Worked example: tuning the volume per atom of TiVO4 (P-42_1m) through the biaxial strain in the (100) plane

The task in this exercise is to find the biaxial strain in the (100) plane that brings the volume per atom of TiVO4 (P-42_1m) to 10.19 Å³, to within 0.02 Å³, using PBEsol as implemented in GPAW. Calculations are available only at the following settings: -3, -1.5, 0, +1.5 and +3 %.

To start, we try 0 %, which gives 10.07 Å³. Physics tells us that stretching a crystal usually gives it more volume. With the current value too low, the search moves to +3 %, which gives 10.30 Å³. A straight line through the last two runs reaches the target at about +1.6 %. The nearest available setting is +1.5 %, which gives 10.18 Å³. With this result inside the tolerance, the search ends after three runs.